For AlN (wurtzite), we ask which strain along [11-20] under uniaxial stress gives a uniaxial stress of −4.7 GPa, with a tolerance of 0.5 GPa, and answer it with PBEsol runs in Quantum ESPRESSO. Runs can be performed at -1.5, -0.75, +0.75 and +1.5 %, but not at any intermediate setting.

At +0.75 %, the first result is 2.3 GPa.

Because more stretching needs more tensile stress, a value that is too high points toward −0.75 %. That run gives −2.4 GPa.

A straight line through the last two runs reaches the target at about −1.48 %. The nearest available setting, −1.5 %, gives −5.0 GPa.

This is within the tolerance, so the search ends here after three runs.